The task is to find the biaxial strain in the (10-10) plane at which MnGaRu2 (Heusler) has a volume per atom of 13.584 Å³, within 0.030 Å³. For this, calculations are made with PET-OMat-S in UPET 0.3.1. It should be kept in mind that runs are possible at -1.5, -0.75, 0, +0.75 and +1.5 % and at no other settings.

At 0 %, the first run gives 13.437 Å³.
So far the result is too low. It is known that stretching a crystal usually gives it more volume. Accordingly, +0.75 % is tried next, and 13.570 Å³ is obtained.
This is within the tolerance, so the search is complete.